At which share of Ga replaced by Cd does the lattice parameter c of Ga3Pt2 (P-3m1) reach 5.4129 Å, within 0.0070 Å? We answer this with SevenNet-0 calculations in SevenNet. We pick the answer from 0, 3.7, 5.56 and 11.11 %, because those are the only settings we can run.

We begin with 0 %, which gives 5.5788 Å. Our first run sits at an extreme setting, and its value comes out too high. Only settings on one side remain, so we try 3.7 % next, which gives 5.4342 Å.

We keep going the same way and try 5.56 %, which gives 5.4164 Å. That is close enough to the target of 5.4129 Å, and the search ends.

Here are all of these runs in one table, in the order we ran them.

```
share replaced (%)	c (Å)
0	5.5788
3.7	5.4342
5.56	5.4164
```